Using GFN1-xTB in tblite, we calculate the mean nearest-neighbour distance of 11 crystals of space group P3m1 one at a time until one reaches 2.47 Å, within 0.01 Å.

The table below gives the mean atomic mass of each candidate, which is already known.

| candidate | mean atomic mass (u) |
|---|---|
| Ga2In2SbAs3 | 89 |
| Ga2In2SbP3 | 73 |
| Si2Ge3Sn7 | 92 |
| W3MoSe5S3 | 95 |
| Ga7InAs8 | 75 |
| Ga2InAs2P | 73 |
| Ga2In2As3P | 78 |
| NbW3SeS7 | 79 |
| Ga2In2SbN3 | 67 |
| NbW2MoS8 | 68 |
| WMo3Se5S3 | 80 |

Among crystals of space group P3m1, a higher mean atomic mass has mostly gone together with a larger mean nearest-neighbour distance in earlier results. This trend, which we apply only within crystals of space group P3m1, guides our choice.

Beginning with Ga2In2SbN3, we find a mean nearest-neighbour distance of 2.16 Å. The result is too low, so we pick W3MoSe5S3, which has a higher mean atomic mass of 95 u. Its calculation gives 2.48 Å. The search is thus finished after two runs, since this crystal is the one we set out to find.